Searching crystals that contain scandium for a given maximum zone-centre phonon frequency without LO shift

Which of 11 crystals that contain scandium has a maximum zone-centre phonon frequency without LO shift of 221.90 cm⁻¹, to within 20.00 cm⁻¹? The maximum zone-centre phonon frequency without LO shift is calculated with PBE in CP2K 2026.2, one candidate at a time.

The table lists the volume per atom for each candidate, taken from earlier calculations.

| candidate | structure | volume per atom (Å³) |
|---|---|---|
| ScAlN2 | R-3m | 9.977 |
| LiScS2 | R-3m | 18.062 |
| ScAs | rock salt | 20.670 |
| Sc2AlInN4 | I4/mmm | 11.264 |
| Sc3AlC | Pm-3m | 18.314 |
| ScAlBi2 | R-3m | 27.553 |
| LaScO3 | P3m1 | 14.282 |
| ScTaMo2 | P2/m | 17.503 |
| ScTe | NiAs type | 25.673 |
| ScBiO3 | R3c | 14.191 |
| NaScF4 | R-3m | 12.727 |

In earlier results for crystals that contain scandium, the maximum zone-centre phonon frequency without LO shift was mostly lower where the volume per atom was larger. This rule, limited to crystals that contain scandium, informs the selection.

1. First candidate: ScAlN2. It gives 669.65 cm⁻¹.
2. That is too high, so next comes a crystal with a larger volume per atom: ScTe, at 25.673 Å³. It gives 218.18 cm⁻¹.

Having found the crystal that meets the target, the search stops after two runs.